The task is to find the pressure that brings the lattice parameter a of PbTiO3 (cubic perovskite) to 3.86 Å. A deviation of up to 0.01 Å is accepted. We use MS2 in GPAW 26.7.0. We can compute results at 0, 3, 6 and 12 GPa, and at no other setting.

A first run at 0 GPa gives 3.93 Å. A value that is too high calls for a change of setting. Since pressure usually shortens the lattice parameters, the change went toward 6 GPa. This gave 3.90 Å. By a linear estimate from the last two runs, the target lies near 14.0 GPa. The closest setting is 12 GPa. Its result is 3.86 Å. This meets the target of 3.86 Å within the tolerance. The search ends after three runs.